Target: a volume per atom of 13.578 Å³ for TiNbV2Si8 (Pmm2), within 0.030 Å³. The setting to vary is the biaxial strain in the (001) plane. All runs use r2SCAN in VASP. Settings are fixed in advance. They are -2, -1, 0, +1 and +2 %, and runs are possible at these only.

At +2 %, the first calculation gives 14.011 Å³. The value so far is too high. It is known that stretching a crystal usually gives it more volume. The next setting is therefore 0 %. It gives 13.728 Å³. The last two runs define a straight line. It meets the target near −1.1 %. The run is made at −1 %, the nearest setting, and gives 13.573 Å³. The result meets the target of 13.578 Å³ within the tolerance. The search stops after three runs.